Search over share of Li replaced by Na for a target band gap in Li2TaNbO6 (Amm2)

Goal: find the share of Li replaced by Na at which Li2TaNbO6 (Amm2) has a band gap of 3.68 eV within 0.02 eV, using PBE calculations in CP2K 2026.2. Sampling is restricted to 0, 25, 50, 75 and 100 %, with nothing in between.

Starting at 0 % yields 3.42 eV. With the first run at a limit of the range and its value too low, the remaining choices all lie on one side. The run at 25 % yields 3.58 eV. By a linear estimate, the target lies at about 41 %. Running at the nearest setting, 50 %, yields 3.63 eV. Following a straight line through the last two runs leads to about 75 %. At 75 %, nearest to that, the result is 3.68 eV. The target of 3.68 eV is met within the tolerance, and the search is complete after four runs.